# Finding the biaxial strain in the (010) plane that gives SiGe8SnC2 (Cm) a chosen volume per atom

Using GFN1-xTB in tblite 0.8.0, I searched for the biaxial strain in the (010) plane at which SiGe8SnC2 (Cm) has a volume per atom of 20.362 Å³, with a tolerance of 0.020 Å³. Because the available runs cover just -1.6, -0.8, 0, +0.8 and +1.6 %, the question can only be answered to the resolution of these settings.

Starting at −1.6 % gives a value of 19.858 Å³. It is known that stretching a crystal usually gives it more volume. As the result up to this point was too low, this pointed towards −0.8 %, which gave 20.004 Å³. A linear estimate based on the last two runs gives about +1.16 %. The nearest available setting is +0.8 %, and there the result is 20.267 Å³. A linear estimate from the last two runs puts the target at roughly +1.38 %, so the next run was at +1.6 %, the closest setting available. It gives 20.352 Å³. This is close enough to 20.362 Å³ to meet the tolerance, and so the search ended.